This section seeks the pressure at which VW4Si10 (I4/mmm) attains a mean nearest-neighbour distance of 2.555 Å, to within 0.002 Å, using PET-OMat-S as implemented in UPET 0.3.1. Calculations are available only at 0, 2, 4, 6 and 8 GPa, so the answer can be given only in terms of these settings.

The search begins at 2 GPa, where the calculation yields 2.577 Å. The value obtained so far is too high, and since pressure usually brings the atoms closer together, the next run was placed at 6 GPa, which gave 2.562 Å. From a straight line through the last two results, the target should be reached at about 7.9 GPa, and the run at the nearest available setting, 8 GPa, yields 2.554 Å. No further calculation is required, as this result already lies within the tolerance.